A band gap of 1.88 eV, within 0.02 eV, was sought for BP (zinc blende) by varying the biaxial strain in the (001) plane. All runs were performed with HSE06 in Quantum ESPRESSO. The structures used had been relaxed beforehand with PBE. Runs are restricted to the settings 0, +0.75, +1.5 and +2.25 %.

The first run, at 0 %, gave 2.03 eV.

With the first run placed at the end of the range and its value found to be too high, the settings on one side were excluded. The calculation at +0.75 % followed and gave 1.88 eV. This result is within the tolerance, so the search was concluded.